To find a crystal among 11 films that contain zinc with a surface energy of 0.417 J/m² to within 0.060 J/m², sequential SevenNet-0 calculations were carried out in SevenNet 0.13.0. The mean nearest-neighbour distance of each candidate, known from earlier calculations, is listed below.

```
candidate,crystal structure,film,mean nearest-neighbour distance (Å)
Mg4ZnO5(010),Immm,6.3 Å,2.1174
ZnF2(001),rutile,4.7 Å,1.9049
ZnCdO2(11-20),R3m,6.7 Å,1.9865
ZnSiP2(110),I-42d,9.5 Å,2.2604
Zn5Se2S3(11-20),R3m,3.9 Å,2.3008
ZnSb2O6(001),P4_2/mnm,18.7 Å,1.9917
MgZn2(10-10),P6_3/mmc,13.4 Å,2.7180
Zn5Te4Se(11-20),R3m,6.4 Å,2.5674
Mg2ZnO3(001),Immm,4.5 Å,2.0899
MgZnCd3Te5(11-20),R3m,9.0 Å,2.7482
Zn2Cd2SeS3(11-20),R3m,4.0 Å,2.3699
```

Earlier results for films that contain zinc showed that those with a larger mean nearest-neighbour distance mostly had a lower surface energy. This trend guided the choice of candidates.

The calculation for Mg2ZnO3(001), the first candidate, yielded 2.164 J/m². This result was too high, so a crystal with a larger mean nearest-neighbour distance was taken next: MgZnCd3Te5(11-20), with 2.7482 Å, gave 0.184 J/m². A straight line through the last two results placed the target at a mean nearest-neighbour distance of about 2.6707 Å. Of the remaining candidates, MgZn2(10-10) came closest, with 2.7180 Å, and gave 0.650 J/m². The search terminated after three runs without identifying the wanted crystal. Its mean nearest-neighbour distance was constrained by the results and the guiding rule to lie between 2.7180 Å and 2.7482 Å, yet the untried candidates all lay outside this range. The result closest to it was 0.184 J/m², obtained for MgZnCd3Te5(11-20).